## A search among crystals of space group Pm that contain nitrogen for a wanted value of band gap

Which of the 10 crystals of space group Pm that contain nitrogen has a band gap within 0.100 eV of 1.622 eV? I calculated the candidates in turn with PBEsol, using VASP 6.6.1.

The candidates and their known mean atomic masses are as follows.

| candidate | mean atomic mass (u) |
|---|---|
| TiRuWN3 | 62.47 |
| YScAl2N4 | 30.48 |
| AlGa2InPN3 | 44.28 |
| Zn3WN4 | 54.50 |
| Si5SnN8 | 26.51 |
| HfGe5N8 | 46.69 |
| Hf2TaCN2 | 96.33 |
| AlGaPN | 35.42 |
| Al7GaN8 | 23.17 |
| Hf2Nb2CN3 | 74.60 |

The choice of the next candidate is guided by earlier results for crystals of space group Pm that contain nitrogen, in which a higher mean atomic mass mostly coincided with a smaller band gap. The first candidate is Hf2Nb2CN3, with a calculated band gap of 0.000 eV. Since the result is below the target, I chose a crystal with a lower mean atomic mass, namely HfGe5N8 (46.69 u), which gave 1.563 eV. That matches the target of 1.622 eV, so this crystal is the one looked for.